Search over biaxial strain in the (0001) plane for a set in-plane stress in CoTe (NiAs type)

Runs with MACE-MPA-0 in MACE are used to pin down the biaxial strain in the (0001) plane at which the in-plane stress of CoTe (NiAs type) equals 1.55 GPa, to within 0.30 GPa. Only -1.5, -0.75, +0.75 and +1.5 % are on offer as run settings.

A first calculation at +1.5 % comes out at 3.09 GPa.

+0.75 % was chosen next because more stretching needs more tensile stress and the last value was too high. It comes out at 1.59 GPa.

That is within the tolerance of the target, so the search stops here after two runs.